Search among 16 crystals of space group P4/m that contain oxygen for a band gap of 3.87 eV, within 0.20 eV. Each candidate is calculated separately with PBEsol, using GPAW 26.7.0.

For each candidate, the formation energy is already available from previous calculations:

| candidate | formation energy (eV/atom) |
|---|---|
| HfSnPb2O6 | -2.0144 |
| ZrNbPb2O6 | -2.2763 |
| Na2TaNbO6 | -2.6217 |
| Sr2TiSnO6 | -2.7645 |
| Sr2HfSnO6 | -2.8690 |
| Sr4ZrHf3O12 | -3.4017 |
| Sr2ZrTiO6 | -3.2844 |
| Sr4ZrHf2TiO12 | -3.3501 |
| Sr4Zr3HfO12 | -3.3892 |
| Sr2HfTiO6 | -3.2968 |
| HfCd2SnO6 | -1.8954 |
| HfGe2SnO6 | -1.7605 |
| Sr2ZrNbO6 | -3.1393 |
| Sr2ZrHfO6 | -3.3882 |
| Sr2NbSnO6 | -2.5835 |
| Sr2ZrPbO6 | -2.5729 |

Within crystals of space group P4/m that contain oxygen, earlier results show that candidates with a higher formation energy mostly have a smaller band gap. The next candidate is chosen accordingly. We start with HfCd2SnO6. The result is 1.01 eV. To raise the result, Sr2ZrNbO6 is taken next, with a lower formation energy of -3.1393 eV/atom. It gives 0.00 eV. For Sr2ZrNbO6, the value moved away from the target. This shows that the formation energy is not the only factor. We continue. To raise the result, Sr4ZrHf3O12 is taken next, with a lower formation energy of -3.4017 eV/atom. It gives 3.95 eV. The result is within the tolerance, so this is the crystal that was looked for.